### Crystals that contain titanium screened for a given mean nearest-neighbour distance

It is to be determined which of 15 crystals that contain titanium reaches a mean nearest-neighbour distance of 2.3723 Å, with a tolerance of 0.0300 Å. The calculations are run one candidate at a time in VASP, with rev-vdW-DF2.

The candidates are listed with their known mean atomic mass.

| candidate | structure | mean atomic mass (u) |
|---|---|---|
| TiFeCl6 | R3 | 39.6 |
| TiMoSe4 | P-6m2 | 76.6 |
| Ti2TeSeC | Cmcm | 62.9 |
| TiBiO3 | P4mm | 61.0 |
| Ti2CO2 | I4/mmm | 27.9 |
| Ti3Se5S | P3m1 | 63.4 |
| Ti2CrSe4S2 | P3m1 | 58.6 |
| TiBr3 | R-3 | 71.9 |
| TiNbSeS3 | P3m1 | 52.7 |
| Ti2Pd | I4/mmm | 67.4 |
| Ti4Te6SeS | Pm | 89.0 |
| TiReSe2S2 | P-6m2 | 76.0 |
| TiPbCO | P3m1 | 70.8 |
| Ti2Mo2Te7Se | P3m1 | 105.0 |
| TiTaCN | R3m | 63.7 |

Among crystals that contain titanium, a higher mean atomic mass has mostly been found together with a larger mean nearest-neighbour distance in earlier results. The choice of the next candidate was guided by this.

1. TiNbSeS3 is calculated first, and its mean nearest-neighbour distance comes out as 2.4775 Å.
2. Since the value is too high, a lower mean atomic mass is looked for. TiFeCl6 (39.6 u) is chosen and gives 2.3710 Å.

With this, the sought crystal is found, and no further candidates were calculated.